The aim is to find the pressure that brings the elastic constant C12 of ZnTe (wurtzite) to 57.3 GPa, within 1.0 GPa. We answer this with PBEsol in VASP 6.6.1. The available settings are limited to 0, 1.5, 3 and 4.5 GPa.

Our starting point is 0 GPa, with a result of 37.6 GPa. The result at the extreme setting lies below the target, which leaves settings on a single side. Of these, 3 GPa is the next to run, and it returns 50.9 GPa. A straight line through the last two runs reaches the target at about 4.4 GPa. The nearest available setting is 4.5 GPa, which gives 57.7 GPa. This satisfies the tolerance, and the search concludes.

The following table collects every run from this section, in the order of execution.

```
pressure (GPa),C12 (GPa)
0,37.6
3,50.9
4.5,57.7
```